Take ZnSnAs2 (R3m). Which share of As replaced by Se gives it a distance to the site's neighbours of 2.576 Å, to within 0.006 Å? We'll find out by running PET-MAD-S 1.6 in UPET 0.3.1. We can't pick any setting we like. We can run at 0, 7.14, 12.5 and 25 %, and only there.

At 12.5 %, the result is 2.594 Å. That's our starting point. The value is too high. To see which way it moves, we need a second run. At 0 % it's 2.475 Å. Now we've bracketed it. The answer is somewhere between 0 % and 12.5 %. Next run: 7.14 %. Result: 2.580 Å. That is within the tolerance. We stop here. If we interpolate between the runs, we'd hit exactly 2.576 Å at about 6.87 %.

Here are all the runs, in the order we made them.

<table>
<tr><th>share replaced (%)</th><th>mean distance to neighbours (Å)</th></tr>
<tr><td>12.5</td><td>2.594</td></tr>
<tr><td>0</td><td>2.475</td></tr>
<tr><td>7.14</td><td>2.580</td></tr>
</table>